Among 12 crystals that contain magnesium, we want one with a Young's modulus of 45.62 GPa, accepting a deviation of up to 6.00 GPa. The candidates are run one by one with SevenNet-l3i5 in SevenNet. Below are the values of mean nearest-neighbour distance for all candidates, as obtained in earlier calculations.

| candidate | structure | mean nearest-neighbour distance (Å) |
|---|---|---|
| Mg2ZnCdO4 | Pm | 2.0157 |
| MgCd3Se3S | R3m | 2.6159 |
| MgZn2Al2Si3N8 | Pm | 1.8205 |
| Mg4AgAu3 | Im-3m | 2.8688 |
| MgBiSbO6 | P4_2nm | 2.0411 |
| Mg2Al5 | I4/mmm | 2.8813 |
| MgZn7Te8 | Pm | 2.6888 |
| MgZn6CdO8 | Cm | 2.0110 |
| Mg2HgO3 | Immm | 2.1253 |
| Mg2GaInO5 | P6_3/mmc | 1.9966 |
| Mg2Hg3O5 | Imm2 | 2.0826 |
| Mg2ZrTiO6 | P4/mmm | 2.1239 |

For crystals that contain magnesium, previous results suggest that the mean nearest-neighbour distance and the Young's modulus tend to move in opposite directions: a larger mean nearest-neighbour distance mostly means a lower Young's modulus. The search makes use of this.

We started with Mg4AgAu3, which gives 29.18 GPa. This falls short of the target. A candidate with a smaller mean nearest-neighbour distance is needed, and MgZn7Te8, with a mean nearest-neighbour distance of 2.6888 Å, gives 46.33 GPa. This crystal meets the target within the tolerance, so no further candidates were needed after two runs.